Finding the pressure at which ScGa2InO6 (R3) has a given lattice parameter c

The task is to find the pressure at which ScGa2InO6 (R3) has a lattice parameter c of 13.672 Å. A deviation of 0.020 Å is allowed. Each run is a calculation with PBEsol, done in VASP. The runs can be done at 0, 3, 6 and 12 GPa. No other settings are possible.

Start with 0 GPa. The calculation returns 13.785 Å.

We have a value that is too high. It is known that pressure usually shortens the lattice parameters. This points to 3 GPa as the next setting. That run gives 13.672 Å. The result lies within the tolerance. We are done after two runs.